To find the biaxial strain in the (001) plane that brings the density of LaIn5Ir (P4/mmm) to 8.687 g/cm³ (tolerance 0.010 g/cm³), we ran a series of PBE calculations in CP2K 2026.2. Only the settings -0.8, 0, +0.8 and +1.6 % are accessible in the present set of runs.

Starting from 0 %, we obtain 8.597 g/cm³.

At this stage the result was too low. It is known that stretching a crystal usually lowers its density, so -0.8 % was chosen next, giving 8.681 g/cm³. Since this result is within the tolerance, no further runs were needed. In total, the search took two runs.